To find a crystal with a Debye temperature of 341 K (tolerance 10 K) among 11 crystals of three elements, we calculated candidates individually with PET-OMat-S in UPET 0.3.1. As a starting point, the following table gives the mean nearest-neighbour distance of each candidate from earlier calculations.

\begin{tabular}{lr}
\hline
candidate & mean nearest-neighbour distance (Å) \\
\hline
InB5P6 (Cm) & 2.009 \\
NbCrN2 (Imma) & 2.110 \\
InCuSn (half-Heusler) & 2.778 \\
MnCdS2 (C2/m) & 2.646 \\
NbMoSi2 (R-3m) & 2.520 \\
NbCrN2 (Fd-3m) & 2.105 \\
Ti6SeS5 (P-6m2) & 2.491 \\
AgGaS2 (P-4m2) & 2.386 \\
HfW5N6 (C2/m) & 2.092 \\
CrNiAs2 (P-3m1) & 2.456 \\
Hf3Si3N8 (R3) & 1.808 \\
\hline
\end{tabular}

Among crystals of three elements, a larger mean nearest-neighbour distance has mostly gone with a lower Debye temperature in earlier results. The search was guided by this relation. We began with InCuSn, whose Debye temperature comes out as 190 K. Being too low, the value calls for a smaller mean nearest-neighbour distance. For Ti6SeS5, with 2.491 Å, the result is 597 K. Assuming a linear relation between the last two points, the target corresponds to a mean nearest-neighbour distance of roughly 2.672 Å. Among the candidates left, MnCdS2 is closest at 2.646 Å, and it yields 252 K. Following the linear estimate of about 2.606 Å for the mean nearest-neighbour distance, the next candidate was NbMoSi2 (2.520 Å), which yields 334 K. This crystal is therefore the one sought, and the search ended after four runs.